Share of Ge replaced by Sn required for a given density of SiGe (Pmma)

At what share of Ge replaced by Sn does the density of SiGe (Pmma) equal 4.03 g/cm³ to within 0.03 g/cm³? This is determined by PBE calculations in VASP. Only the settings 0, 25, 50, 75 and 100 % can be computed.

Starting at 75 %, the result is 4.30 g/cm³.

Since the result lies above the target and one run fixes no direction, a further run is made at 100 %. It yields 4.40 g/cm³.

A straight line through the last two runs reaches the target at about 8 %. The nearest available setting is 0 %, which gives 3.81 g/cm³.

The target lies between the results at 0 % and 75 %, so the next run is at 50 %, between the two. It gives 4.16 g/cm³.

The linear estimate based on the last two runs is 31 %. At 25 %, the nearest setting available, the result is 4.01 g/cm³.

The deviation from 4.03 g/cm³ is within the tolerance. The search is complete after five runs.